For CoPt (P4/mmm) I looked for the share of Pt replaced by Ir that gives a lattice parameter c of 3.6531 Å, accepting a deviation of up to 0.0020 Å. The calculations were done with PBEsol in the unnamed plane-wave code. I can run the calculation at 0, 6.25, 12.5 and 25 % and at no other setting.

The first run, at 25 %, gives 3.6295 Å. I began at one end of the available settings. The value was too low, so the only settings left to try were on one side, and I continued with 6.25 %. It gave 3.6642 Å. A linear estimate from the last two points puts the target near 12.2 %. I ran the closest setting, 12.5 %, and got 3.6541 Å. That is within tolerance, so I stopped there.